Progress on finding the pressure that gives TiMnO3 (R3c) the wanted lattice parameter a

At what pressure does the lattice parameter a of TiMnO3 (R3c) come to 5.0971 Å, within 0.0040 Å? To answer this, we ran calculations with PBEsol in GPAW at a sequence of settings. Only the settings 0, 2.5, 5, 7.5 and 10 GPa were available for runs, and no values between them have been computed.

A first run at 0 GPa yielded 5.1176 Å. Since pressure usually shortens the lattice parameters, and the value found so far was too high, the search shifted to 2.5 GPa, where the result was 5.0961 Å. The result matches the target of 5.0971 Å within the tolerance, and with two runs made the search was finished.